This search looked among 16 crystals that contain aluminium for one with a band gap of 8.214 eV, within 0.100 eV, calculating one candidate after another with revTPSS in VASP.

Earlier calculations had already given the mean nearest-neighbour distance of every candidate. These values are listed below.

```
candidate   structure  mean nearest-neighbour distance (Å)
LaScAl2O6       P-3m1                               1.9380
Y2Sc3AlN6          Cm                               2.1752
AlF3             R-3c                               1.8119
Al5NiCuPt2       P3m1                               2.4599
HfAl3          I4/mmm                               2.8070
AlGaCo2        P4/mmm                               2.4478
AlIn2N3         I-4m2                               2.0455
AlSb             R-3m                               3.1356
Mo2AlC       P6_3/mmc                               2.2761
AlSb        rock salt                               2.8453
AlGa4As5          I-4                               2.4564
AlGa3InSb5        R3m                               2.6729
LaAl2BiO6       I-42m                               2.0245
LuAlGa2O6          R3                               1.9392
Sr2TaAlO6       Fm-3m                               2.0932
GaAlAs2           R3m                               2.4570
```

Earlier results for crystals that contain aluminium showed that those with a larger mean nearest-neighbour distance mostly had a smaller band gap. This guided the choice of candidates.

The first candidate was AlGa4As5, with a band gap of 0.962 eV.

This was too low, so a crystal with a smaller mean nearest-neighbour distance came next: AlF3, whose mean nearest-neighbour distance was 1.8119 Å. It gave 8.158 eV.

That result was within the tolerance, and the search among the crystals ended with this one.